The in-plane stress of HfGe2 (Cmcm) is to be brought to -1.091 GPa, within 0.200 GPa. The required biaxial strain in the (001) plane is found by runs with r2SCAN, done in VASP. Calculations can be carried out at -1, -0.5, +0.5 and +1 %, and at no other settings.

The starting point is +0.5 %. There, 1.172 GPa is found. The present value is too high. The side to search is set by a known relation: more stretching needs more tensile stress. Accordingly -1 % is used. It yields -2.323 GPa. By a linear estimate, about -0.47 % is needed. This is rounded to -0.5 %. There, -1.117 GPa is obtained. The target of -1.091 GPa is therefore reached within the tolerance. The search stops here.

All runs described above are listed below in the order in which they were made.

```
strain (%)  in-plane stress (GPa)
0.5                         1.172
-1                         -2.323
-0.5                       -1.117
```